From a set of 15 sheets that contain zirconium, a crystal with an ionisation energy of 6.279 eV, within 0.050 eV, is to be found by successive PBE calculations with GPAW 26.7.0.

For each candidate, the band gap obtained in earlier calculations is summarised in the table below.

```
candidate       band gap (eV)
ZrHfSnSe6                0.15
ZrHfI2N2                 0.86
ZrTiPt2S8                0.64
ZrHfPt2Se8               0.89
Zr2PtSnS8                0.95
ZrHf2SeS5                1.01
ZrHfTiS6                 0.77
Zr2Hf2Te3Se3S2           0.19
ZrHf2S6                  1.26
ZrSn2SeS5                0.78
ZrSn3Se8                 0.26
Zr2PtSnSe8               0.43
Zr3HfS8                  1.18
Zr2TeSe3                 0.31
ZrTiSe2S2                0.00
```

Candidates are selected on the basis that, for sheets that contain zirconium, earlier results mostly link a larger band gap with a higher ionisation energy. The first candidate, ZrSn2SeS5, yields an ionisation energy of 6.550 eV. The result lies above the target, and the next candidate is therefore ZrTiPt2S8, whose band gap is smaller at 0.64 eV. A value of 6.020 eV is obtained. A linear estimate from the last two results puts the target near a band gap of 0.71 eV. The nearest remaining candidate, ZrHfTiS6, with 0.77 eV, yields 6.256 eV. This result is within the tolerance, so this crystal was identified as the one sought.